Choosing among zinc-doped crystals by substitution energy

In this exercise, the substitution energy of 12 zinc-doped crystals is calculated one candidate at a time, using MACE-MPA-0 in MACE 0.3.16, until one comes within 0.100 eV of 5.189 eV. The table below lists the change in volume per atom of every candidate, taken from earlier calculations.

| candidate | crystal structure | defect | change in volume (%) |
|---|---|---|---|
| ScAl | R-3m | Zn-doped, +4.5% biaxial strain in the (111) plane, cell of 32 atoms | −0.12 |
| MgGa2O4 | Imma | Zn-doped, cell of 56 atoms | 0.52 |
| Al2Cu | CdI2 type | Zn-doped, cell of 27 atoms | −0.33 |
| AlPt2 | Pnma | Zn-doped, cell of 24 atoms | 0.04 |
| HgPt3 | Cu3Au type | Zn-doped, cell of 32 atoms | −1.18 |
| AlGa3O6 | R3 | Zn-doped, cell of 40 atoms | 0.78 |
| Pd | fcc | Zn-doped, cell of 27 atoms | −0.54 |
| CaCu2SnSe4 | I-4 | Zn-doped, cell of 32 atoms | 1.08 |
| LiGa2Pt | Heusler | Zn-doped, cell of 32 atoms | −0.37 |
| TiAl2O5 | Cmcm | Zn-doped, cell of 48 atoms | 1.74 |
| ScGaCu2O4 | P-3m1 | Zn-doped, cell of 32 atoms | 0.90 |
| Al5Mo | P6_322 | Zn-doped, cell of 36 atoms | −0.24 |

For zinc-doped crystals, previous calculations suggest that the change in volume per atom and the substitution energy tend to rise together. We choose the next candidate on that basis.

1. First, Zn-doped Al5Mo is calculated, giving a substitution energy of 0.175 eV.
2. To bring the value up, we pick a crystal with a larger change in volume per atom: Zn-doped TiAl2O5, at 1.74 %. This gives 5.259 eV.

That matches the target of 5.189 eV within the tolerance, and the search is complete after two runs.